The Fermi velocity of Nb2CuRu (P4/mmm) is to be brought to 2.839 ×10⁵ m/s, within 0.010 ×10⁵ m/s, by a suitable choice of strain along [001] under uniaxial stress. The calculations use PBEsol in SIESTA 5.4.2. All structures used here had first been relaxed with r2SCAN. The choice is limited to -3, -2, -1 and 0 %, since these are the only settings at which runs can be made.

The search starts at 0 %, with a result of 3.061 ×10⁵ m/s. The search began at the edge of the available settings, where the result came out too high. This leaves one direction open, and the run with -2 % gives 2.890 ×10⁵ m/s. The last two results, joined by a straight line, reach the target at about -2.6 %. A run at -3 %, the nearest setting, gives 2.834 ×10⁵ m/s. This meets the target of 2.839 ×10⁵ m/s within the tolerance, and no further runs are needed.